Target: a formation energy of -3.0591 eV/atom, within 0.0900 eV/atom, among 12 crystals of space group R3. Candidates are calculated one at a time with PBE in Quantum ESPRESSO.

For each candidate, the volume per atom is already available from earlier calculations. Values are listed below.

| candidate | volume per atom (Å³) |
|---|---|
| Ba3Mg2HgB3O9F3 | 14.66 |
| ScCuSn2O6 | 12.49 |
| MgSO | 13.81 |
| Ag6BiSbSe6 | 25.75 |
| YSc3In4O12 | 12.91 |
| Ba3Al3SiGe2H3 | 21.56 |
| Sc2AlInO6 | 11.30 |
| CoCuGe2O6 | 10.18 |
| MgTeO | 17.59 |
| LuAl3O6 | 9.68 |
| GaCuSn2O6 | 11.85 |
| Ti3AlO6 | 10.21 |

Earlier results for crystals of space group R3 show that those with a larger volume per atom mostly have a higher formation energy. This guides the choice of candidates.

The first candidate is Ba3Mg2HgB3O9F3, with a formation energy of -2.7028 eV/atom. Above target. YSc3In4O12, whose volume per atom is smaller at 12.91 Å³, gives -2.5115 eV/atom. The result for YSc3In4O12 moved away from the target, against the rule of thumb. Volume per atom is not all that counts. The search continues. A candidate with a smaller volume per atom should bring the value down. The next one is CoCuGe2O6, whose volume per atom is 10.18 Å³, and it gives -1.1474 eV/atom. CoCuGe2O6 moves the value away from the target. The rule of thumb fails here, and volume per atom is not the only factor. The search continues. A candidate with a smaller volume per atom should bring the value down. The next one is LuAl3O6, whose volume per atom is 9.68 Å³, and it gives -3.0968 eV/atom. This is the crystal that was sought. The search ends.